This search asks which share of Br replaced by I gives MgSnBr6 (single layer) a mean nearest-neighbour distance of 2.70 Å, to within 0.01 Å. Each step is a PBE calculation in GPAW 26.7.0. Each candidate setting must come from this list: 0, 16.7, 66.7, 83.3 and 100 %.

We start at 100 % and obtain 2.92 Å. The search starts at an extreme setting, and the value there is too high. That leaves only one direction to go. Setting 83.3 % comes next and yields 2.83 Å. Fitting a straight line to the last two runs, we expect the target at about 59 %. The run at 66.7 %, the nearest setting, returns 2.79 Å. Drawing a straight line through the two latest points puts the target near 29 %. At 16.7 %, the nearest setting we can use, the value is 2.70 Å. That is within the tolerance, so the search stops here.